For TiNi4SiO8 (F-43m), the share of Ni replaced by Zn was sought at which the net spin moment per atom equalled 0.43 μB to within 0.02 μB. All runs used PBEsol in Quantum ESPRESSO 7.5. The calculations could be set up at 0, 25, 50 and 75 % and at no other settings.

Run one was done at 50 % and gave 0.29 μB.

The first value was below the target. A probe at 25 % was made next and yielded 0.43 μB. That value lay within the tolerance, and the search was closed.